## A search among crystals that contain silver for a wanted density

There are 10 crystals that contain silver to choose from. The aim is a density of 12.9 g/cm³, within 0.3 g/cm³. Candidates are calculated one after the other with PET-MAD-S 1.6 in UPET. Each candidate is listed with its mean atomic mass, which is known beforehand.

| candidate | mean atomic mass (u) |
|---|---|
| Ag2BrF (P4/mmm) | 78.66 |
| AgSb (WC type) | 114.81 |
| RbAgS (P4/nmm) | 75.13 |
| Ag3Te2C3SN3 (Cm) | 57.41 |
| BaAg4N2 (I4_1/amd) | 85.26 |
| Zn3AgPt4 (I4/mmm) | 135.54 |
| In3Cd2Ag3 (P-6m2) | 111.61 |
| Al12CuAgIr2 (P3m1) | 54.98 |
| Ag3Sn (Cu3Au type) | 110.58 |
| InCuAgIr (Pmmm) | 119.61 |

The choice is guided by a trend. For crystals that contain silver, those with a higher mean atomic mass mostly show a higher density. First, BaAg4N2 is calculated. Its density is 7.5 g/cm³. This is too low. The next candidate should have a higher mean atomic mass. We take InCuAgIr, with a mean atomic mass of 119.61 u. It gives 12.8 g/cm³. The search is complete after two runs. This is the crystal sought.